### Picking a crystal by band gap among crystals of space group P6_3/mmc

Task: among 10 crystals of space group P6_3/mmc, find one with a band gap of 4.5 eV, within 0.1 eV. Each candidate is calculated separately with mBJ in VASP. Before these calculations, the structures had been relaxed with another method, PBE.

Below, the known mean atomic mass of each candidate is listed:

| candidate | mean atomic mass (u) |
|---|---|
| Cs2Se | 114.9 |
| AlAuSe2 | 95.5 |
| GaCuO2 | 41.3 |
| NaLiTe2 | 71.3 |
| AlAuO2 | 64.0 |
| MgO | 20.2 |
| YScO3 | 36.4 |
| AlAuS2 | 72.0 |
| LiAgF2 | 38.2 |
| ScInO3 | 41.6 |

In earlier results for crystals of space group P6_3/mmc, crystals with a higher mean atomic mass mostly show a smaller band gap. That is the rule used here to select candidates.

First, AlAuSe2 is calculated, giving 1.8 eV.

That is too low, so the next candidate should have a lower mean atomic mass: GaCuO2, with 41.3 u. It gives 1.2 eV.

Against the rule of thumb, GaCuO2 takes the result further from the target. Clearly mean atomic mass is not the only factor, and the search continues. Since the result is too low, we pick a crystal with a lower mean atomic mass, namely MgO (20.2 u), and get 5.5 eV.

The last two results, joined by a straight line, point to a mean atomic mass of about 25.1 u. Of those left, YScO3 with 36.4 u is nearest. It yields 4.6 eV.

This crystal matches the target of 4.5 eV within the tolerance, so it is the one we were looking for.